# Adjusting the biaxial strain in the (001) plane to reach a target volume per atom in BaAg2SnS4 (I222)

At which biaxial strain in the (001) plane does the volume per atom of BaAg2SnS4 (I222) come to 24.341 Å³, within 0.020 Å³? This is found out here by a series of calculations with PBEsol, carried out in VASP 6.6.1. Runs are restricted to a fixed set of settings, namely -0.5, 0, +0.5 and +1 %.

A value of 24.218 Å³ is found in the first run, which is made at 0 %.

A value that is too low has been obtained. As stretching a crystal usually gives it more volume, the next run is made at +0.5 %. This run yields 24.334 Å³.

The required accuracy has been reached, and the search is finished with two runs.